**Biaxial strain in the (0001) plane as a control on the volume per atom of GeSeS (P3m1)**

I now ask what biaxial strain in the (0001) plane brings the volume per atom of GeSeS (P3m1) to 21.16 Å³, allowing a tolerance of 0.03 Å³. To find out, I carried out a series of PBE+D3 calculations in CP2K. Calculations are available only at the following settings: -2.4, -1.6, -0.8 and 0 %.

The run at 0 %, with which I began, gives 21.71 Å³. The value so far is too high. Since stretching a crystal usually gives it more volume, I move to −0.8 %, which gives 21.52 Å³.

The straight line through the previous two results meets the target near −2.32 %. I chose −2.4 % as the closest setting and obtained 21.14 Å³. With this result inside the tolerance, no further runs are needed. The search took three runs.